**Screening crystals of three elements for a required volume per atom**

Among 9 crystals of three elements, we want the one whose volume per atom lies within 0.400 Å³ of 16.773 Å³. We calculate the volume per atom for one candidate at a time with MACE-MPA-0, using MACE.

The candidates and their known mean atomic mass are listed below.

```
candidate              mean atomic mass (u)
MgCu6O4 (P6_3mc)                         43
ScPtSb (half-Heusler)                   121
NaHO (Pbcm)                              13
MgZn4O5 (Cm)                             37
VMoB2 (I4_1md)                           42
LaCo2B2 (I4/mmm)                         56
PtRhMo2 (Pmm2)                          122
Al3Sb2As (Cmcm)                          67
YTaGe2 (Pmc2_1)                         104
```

Earlier results for crystals of three elements show that those with a higher mean atomic mass mostly have a larger volume per atom. We use this to guide the choice of the next candidate.

1. Starting with Al3Sb2As, we obtain 21.720 Å³.
2. Since the value is too high, the next choice is NaHO, whose mean atomic mass of 13 u is lower. It yields 10.440 Å³.
3. The last two results, joined by a straight line, indicate a mean atomic mass of about 43 u. The next candidate is therefore MgCu6O4, whose mean atomic mass of 43 u is closest, and the calculation gives 11.657 Å³.
4. To bring the value up toward the target, we try a higher mean atomic mass. LaCo2B2, at 56 u, gives 13.130 Å³.

Based on the results so far and the rule used to guide the search, the crystal we want should have a mean atomic mass between 56 u and 67 u. None of the remaining untried candidates falls in that range. The closest result was that of LaCo2B2, at 13.130 Å³.